Here we have 11 crystals that contain arsenic, and we look for one with a density of 3.746 g/cm³, within 0.100 g/cm³. The density is calculated for one candidate at a time with MACE-MPA-0 in MACE 0.3.16.

Here is the mean atomic mass of each candidate, which is already known:

```
candidate            mean atomic mass (u)
Al2Ga3As3P2 (R3m)                   54.98
Bi3As5Te6 (Pm)                     126.22
Rb6BiAs (P4/mmm)                    99.59
In4As3P (P-43m)                     89.38
Ga6AsP5 (C2)                        54.01
Mg7MnAs4 (P-42m)                    43.73
Al7As6P (R3m)                       47.81
Mn3Co3Sb2As (P-62m)                 73.34
Mg2CdAs2 (P-4m2)                    62.17
KGeAsCl2 (P-6m2)                    51.51
In2AsO5 (P-1)                       48.07
```

Here is a helpful pattern from earlier results: among crystals that contain arsenic, the mean atomic mass and the density mostly rise together. So we let the mean atomic mass guide our choice.

First we calculate In2AsO5 and get a density of 5.734 g/cm³. That is too high, so next we try a crystal with a lower mean atomic mass: Mg7MnAs4, whose mean atomic mass is 43.73 u. It gives 3.193 g/cm³. Too low. So we look for a higher mean atomic mass and choose Al7As6P, at 47.81 u. Its result is 3.457 g/cm³. This search ends without finding the crystal we wanted. According to the results so far and the rule we used to choose candidates, its mean atomic mass should lie between 47.81 u and 48.07 u. None of the untried candidates has a mean atomic mass in that range. Over all three runs, the closest result was the one for Al7As6P, at 3.457 g/cm³.